## Matching a target effective electron mass within crystals of four elements

I search 8 crystals of four elements for an effective electron mass of 0.885 mₑ, within 0.020 mₑ, calculating each candidate in turn with r2SCAN in VASP.

From earlier calculations I already have the band gap for every candidate:

| candidate | structure | band gap (eV) |
|---|---|---|
| LaAlBi2O6 | Pmn2_1 | 2.38 |
| SrTiPb2O6 | P4mm | 1.02 |
| AlGaIn2S6 | R3 | 1.43 |
| Hf3SiGe2N8 | Pm | 2.52 |
| BaSrZnP2 | Cmc2_1 | 0.94 |
| Li8SnPbO8 | Amm2 | 2.35 |
| Y2ScAlO6 | P-6m2 | 3.59 |
| HfAl2PbO6 | I-42m | 2.78 |

I choose the next candidate using a trend seen earlier for crystals of four elements: where the band gap is larger, the effective electron mass is mostly larger as well. For HfAl2PbO6, the first candidate, the effective electron mass comes out as 1.009 mₑ. The result is above the target. Next is LaAlBi2O6, with a smaller band gap of 2.38 eV, which gives 0.886 mₑ. That matches the target of 0.885 mₑ within the tolerance, and I stop after two runs.